Among 12 crystals that contain lead, a crystal with a formation energy of -2.7224 eV/atom, within 0.1000 eV/atom, was sought. The formation energy was calculated for one candidate at a time with LDA in VASP. Values of the volume per atom from earlier calculations are collected below for all candidates.

| candidate | structure | volume per atom (Å³) |
|---|---|---|
| MgAg4Pt4Pb3 | Pmm2 | 18.63 |
| GePb9 | R3m | 37.95 |
| ZrTiPb2O6 | Pmm2 | 13.20 |
| Cs2GePbI6 | Pmc2_1 | 39.32 |
| MoPb2 | P6_222 | 21.09 |
| Cd4PbSe5 | Imm2 | 29.12 |
| OsPb | P2_13 | 18.48 |
| CaTi2PbO6 | I-42m | 11.28 |
| SrTiNbPbO6 | I-4 | 12.18 |
| SrCuPbO3 | Imm2 | 14.08 |
| Ge3Pb | C2/m | 26.66 |
| SiPbO4 | Pmn2_1 | 10.54 |

Within crystals that contain lead, earlier results link a larger volume per atom to a higher formation energy in most cases. The candidates were chosen on this basis. For CaTi2PbO6, the first candidate, the calculated formation energy is -3.1171 eV/atom. This is below the target, so a crystal with a larger volume per atom was chosen next: ZrTiPb2O6, whose volume per atom is 13.20 Å³. It gives -2.7455 eV/atom. This crystal meets the criterion, and the search stops here.